Among 12 films with (11-20) faces, which one has an ionisation energy of 4.7 eV, within 0.2 eV? Calculations with PBEsol+D3(BJ) in SIESTA check one candidate at a time. All structures had been relaxed with PBEsol first. That is a different method from the one used here. Each candidate has a known band gap from earlier calculations. See the table.

```json
[
  {"candidate": "NaAlO2(11-20)", "crystal structure": "R-3m", "film": "7.2 Å", "band gap (eV)": 2.9},
  {"candidate": "InGaZnO4(11-20)", "crystal structure": "R3m", "film": "5.0 Å", "band gap (eV)": 1.2},
  {"candidate": "AlGaO3(11-20)", "crystal structure": "R3c", "film": "7.3 Å", "band gap (eV)": 2.2},
  {"candidate": "Ga2AsP(11-20)", "crystal structure": "R3m", "film": "3.9 Å", "band gap (eV)": 1.7},
  {"candidate": "Zn4HgS5(11-20)", "crystal structure": "R3m", "film": "3.8 Å", "band gap (eV)": 2.7},
  {"candidate": "KSr2AsI2(11-20)", "crystal structure": "P-6m2", "film": "6.7 Å", "band gap (eV)": 0.3},
  {"candidate": "ZnCdTe2(11-20)", "crystal structure": "R3m", "film": "4.4 Å", "band gap (eV)": 2.5},
  {"candidate": "ZnSiCS(11-20)", "crystal structure": "R3m", "film": "8.2 Å", "band gap (eV)": 0.7},
  {"candidate": "AlIn4As5(11-20)", "crystal structure": "R3m", "film": "8.5 Å", "band gap (eV)": 1.1},
  {"candidate": "K4ZnAs2(11-20)", "crystal structure": "R-3m", "film": "8.5 Å", "band gap (eV)": 0.3},
  {"candidate": "In5As2P3(11-20)", "crystal structure": "R3m", "film": "8.4 Å", "band gap (eV)": 1.2},
  {"candidate": "MgZnCd3Te5(11-20)", "crystal structure": "R3m", "film": "4.5 Å", "band gap (eV)": 2.5}
]
```

Earlier results for films with (11-20) faces show that a larger band gap mostly goes with a higher ionisation energy. We use this to choose. Start with Zn4HgS5(11-20). The result is 6.1 eV. The result is above the target. We pick a crystal with a smaller band gap. This is Ga2AsP(11-20), at 1.7 eV. It gives 5.3 eV. Linear estimate for the band gap: about 1.0 eV. Nearest remaining candidate: AlIn4As5(11-20), with 1.1 eV. Result: 5.0 eV. The last two results give a straight line. The target lies at a band gap of about 0.5 eV. Of the candidates left, ZnSiCS(11-20) is closest (0.7 eV). It gives 4.7 eV. The result meets 4.7 eV. This is the crystal we sought, found after four runs.